Screening crystals that contain nickel for a given mean nearest-neighbour distance

Among 12 crystals that contain nickel, one with a mean nearest-neighbour distance of 2.4517 Å, within 0.0200 Å, is sought. Candidates are calculated one at a time with HSEsol in the unnamed code.

Each candidate comes with a known mean atomic mass:

```
candidate          mean atomic mass (u)
AlNi (CsCl type)                   42.8
SrNiBr6 (R-3m)                     78.2
In2Ni6C (Fm-3m)                    66.0
Ta6AlNi (Pm-3)                    146.4
NiMo (Pmma)                        77.3
BaNiCu2 (R3m)                      80.8
Ni6Cu2C (Fm-3m)                    54.6
NiPd2Sn (P4/mmm)                   97.6
Al3NiCuRh (Amm2)                   51.0
Al3NiCuIr (P4mm)                   65.9
Zn2Ni6C (Fm-3m)                    55.0
Zn2Ni5Cu (I4/mmm)                  61.0
```

The choice rests on earlier results for crystals that contain nickel, in which a higher mean atomic mass mostly comes with a larger mean nearest-neighbour distance. First up is Ta6AlNi, with a result of 2.5981 Å. Since the value is too high, BaNiCu2 follows, with its lower mean atomic mass of 80.8 u. The result is 2.5523 Å. That is too high, so a crystal with a lower mean atomic mass comes next: In2Ni6C, with 66.0 u. It gives 2.0365 Å. Linear estimate from the last two results: a mean atomic mass of about 77.9 u. The closest remaining candidate is SrNiBr6, at 78.2 u, giving 2.4511 Å. This crystal meets the target within the tolerance, which ends the search.